Searching crystals that contain antimony for a target effective electron mass

This section searches 9 crystals that contain antimony for an effective electron mass of 0.397 mₑ, with a tolerance of 0.007 mₑ. Each candidate is calculated in turn with TASK using VASP 6.6.1. Structural relaxation preceded these calculations and was performed with r2SCAN.

Earlier calculations give the minimum direct gap of each candidate, listed in the following table.

```
candidate,structure,minimum direct gap (eV)
CaAlSbS,R3m,2.924
Al2GaSbAs2,P3m1,0.763
AlGa2InSb4,P3m1,0.583
AlGa4Sb5,I-4m2,1.003
AlGa3Sb3P,Pmm2,0.914
Ga2InSb3,Imm2,0.462
ZnAlSbS,R3m,0.988
AlGaSbAs,P3m1,0.443
AlCdSbS,R3m,1.419
```

Earlier results for crystals that contain antimony show that those with a larger minimum direct gap mostly have a larger effective electron mass. This guides the choice of candidates.

The calculation for AlGaSbAs, taken first, yields 0.099 mₑ.

Because the result is too low, CaAlSbS is calculated next. Its minimum direct gap of 2.924 eV is larger, and it yields 0.392 mₑ.

The crystal therefore meets the requirement, and no further candidate is examined.